We search 11 crystals that contain aluminium for an effective electron mass of 0.057 mₑ, within 0.010 mₑ, calculating one candidate at a time with PBE in VASP.

The band gap of each candidate, known from earlier calculations, is listed below.

<table>
<tr><th>candidate</th><th>structure</th><th>band gap (eV)</th></tr>
<tr><td>MgZrAl2O6</td><td>R32</td><td>3.74</td></tr>
<tr><td>AlGa3In2As5P</td><td>P1</td><td>0.30</td></tr>
<tr><td>Y2AlGaIn2N6</td><td>Pm</td><td>1.23</td></tr>
<tr><td>SrAl2SnO6</td><td>Imm2</td><td>1.29</td></tr>
<tr><td>Al4As3P</td><td>P-43m</td><td>1.38</td></tr>
<tr><td>Al4AsP3</td><td>I2_12_12_1</td><td>1.53</td></tr>
<tr><td>AlGaIn3N5</td><td>Cm</td><td>0.33</td></tr>
<tr><td>Al3InSbAsP2</td><td>Pmm2</td><td>0.74</td></tr>
<tr><td>YScAl2In2N6</td><td>C2</td><td>1.53</td></tr>
<tr><td>AlGa4N5</td><td>Cm</td><td>1.96</td></tr>
<tr><td>Al5GaSb6</td><td>P3m1</td><td>0.57</td></tr>
</table>

For crystals that contain aluminium, earlier results indicate that the effective electron mass is mostly larger where the band gap is larger. The choice of candidates follows this.

The first candidate is YScAl2In2N6, with an effective electron mass of 0.186 mₑ. Being above the target, this calls for a smaller band gap. Al3InSbAsP2, at 0.74 eV, gives 0.147 mₑ. Above the target, the search moves to a smaller band gap and takes AlGa3In2As5P (0.30 eV). This gives 0.024 mₑ. A straight line through the last two results puts the target at a band gap of about 0.42 eV. Of the remaining candidates, AlGaIn3N5 comes nearest (0.33 eV) and gives 0.059 mₑ. This crystal satisfies the tolerance and is the one looked for, and the search concludes after four runs.